Choosing the biaxial strain in the (010) plane that gives AlAg (Pmmn) a target mean nearest-neighbour distance

The aim is to find the biaxial strain in the (010) plane at which the mean nearest-neighbour distance of AlAg (Pmmn) reaches 2.77 Å within 0.01 Å. Each run uses PBE in VASP. Only the settings -1.2, 0, +1.2 and +2.4 % are available for calculation.

Run 1 is at -1.2 % and gives 2.69 Å. The last result was too low. The relevant physical fact is that stretching a crystal usually moves its atoms apart. Accordingly, +1.2 % was chosen next. This run gave 2.74 Å. A straight line through the last two runs reaches the target at about +2.6 %. The nearest available setting is +2.4 %, which gives 2.77 Å. With 2.77 Å, the run at +2.4 % meets the target of 2.77 Å. The search used three runs.